Which of the 11 crystals of space group Pm-3m reaches a maximum zone-centre phonon frequency without LO shift of 535 cm⁻¹, within 10 cm⁻¹? We answer this by calculating candidates one at a time with PBEsol in VASP 6.6.1.

For each candidate, the bulk modulus is known from previous calculations, as listed below.

```
candidate  bulk modulus (GPa)
Ca3GeN                  60.17
Hf3InN4                241.78
Hf4CN3                 284.65
Sc3SnN                 117.75
Zr4CN3                 262.30
Lu3MgO                  82.00
K3IO                    21.13
Ti4CN3                 294.69
Mg3GaAs                 38.67
Sc3HfN4                237.75
LaB6                   180.77
```

A useful guide comes from earlier results for crystals of space group Pm-3m: where the bulk modulus is higher, the maximum zone-centre phonon frequency without LO shift is mostly higher as well. We started with Zr4CN3, which gives 548 cm⁻¹. The target lies lower, so we went to a crystal with a lower bulk modulus: Sc3HfN4, at 237.75 GPa, which gives 539 cm⁻¹. This is within the tolerance, so this crystal is the one sought.